We sought, among 13 crystals that contain caesium, one with a volume per atom of 36.1 Å³, within 1.0 Å³. The volume per atom was calculated for one candidate at a time, using PBEsol in the unnamed plane-wave code. For every candidate, the mean atomic mass is available beforehand, as listed below.

```
candidate         structure  mean atomic mass (u)
CsI               CsCl type                   130
CsPbBr3              I4/mcm                   116
CsPbI3     cubic perovskite                   144
CsC2O2               I4/mmm                    38
CsGeCl3                 R3m                    62
CsPbBr3                R-3m                   116
CsAuF4                 Immm                    68
Cs2SnI6               Fm-3m                   127
CsCl              CsCl type                    84
Cs2Se                  Pnma                   115
Cs2BrCl6F             Fm-3m                    58
Cs2AlTlH6             Fm-3m                    50
CsCdCl3    cubic perovskite                    70
```

In earlier results for crystals that contain caesium, those with a higher mean atomic mass were mostly found to have a larger volume per atom, and the candidates were selected accordingly. The first candidate, Cs2BrCl6F, gives a volume per atom of 26.0 Å³. Next, CsCl was chosen for its higher mean atomic mass of 84 u, since the previous value was too low. It yields 33.6 Å³. With the value below the target, we turned to Cs2Se, whose mean atomic mass is higher at 115 u, giving 42.5 Å³. With the results in hand and the search rule applied, the wanted crystal is expected to have a mean atomic mass between 84 u and 115 u. Among the candidates not yet tried, none lies in that range, and the search therefore ends here. The closest value was found for CsCl, namely 33.6 Å³.